Task: find the strain along [001] under uniaxial stress that gave ZnNiCu2 (P4/mmm) a density of 8.598 g/cm³, to within 0.007 g/cm³. The calculations were done with PBE in the unnamed code. Calculations were limited to the settings -3, -1.5, 0, +1.5 and +3 %.

Starting at 0 %, we found 8.676 g/cm³. At this stage the value was too high. It is known that stretching a crystal usually lowers its density. The search therefore continued with +3 %, and the result was 8.598 g/cm³. This fell within the tolerance, so the search was complete after two runs.